Screening crystals of space group P-3m1 for a target density

One candidate at a time, r2SCAN+D3(BJ)-ATM calculations in the unnamed plane-wave code give the density of 14 crystals of space group P-3m1, until one reaches 5.12 g/cm³ within 0.20 g/cm³. Each candidate's mean atomic mass is already available, as listed below.

```
candidate   mean atomic mass (u)
BaCd2As2                  102.40
Al3Pt2                     94.22
Hf3SnS8                    75.89
Nb3Mo3C2N4                 53.88
CdH2O2                     29.28
K2PdC2                     41.73
In2SeS                     85.17
Hf3SnSe8                  107.16
Li13Sn5                    37.99
AlGaCu2O4                  35.97
V2Pd3S8                    52.12
LiHgB2C2                   42.20
LaYO3                      55.16
Y2O3                       45.16
```

For crystals of space group P-3m1, earlier results show mean atomic masses and densities rising together in most cases, and the choice of candidates follows this.

The density of BaCd2As2, the first candidate, comes out as 6.23 g/cm³. Since the value exceeds the target, In2SeS follows, with a lower mean atomic mass (85.17 u) and a result of 5.02 g/cm³. The result meets the target of 5.12 g/cm³ within tolerance, and the search ends with this crystal after two runs.